Here we search for one setting. What biaxial strain in the (001) plane brings the density of NaBr (rock salt) to 3.29 g/cm³? We accept any result within 0.01 g/cm³. The runs use VASP with AM05. The available settings are -3.6, -2.4, -1.2 and 0 %. No values in between can be computed here.

Our starting point is 0 %. There the value is 3.16 g/cm³.

Physics tells us that stretching a crystal usually lowers its density. The value is too low, so we step to −2.4 %. The result is 3.29 g/cm³. The result lies within the tolerance. The search is over after two runs.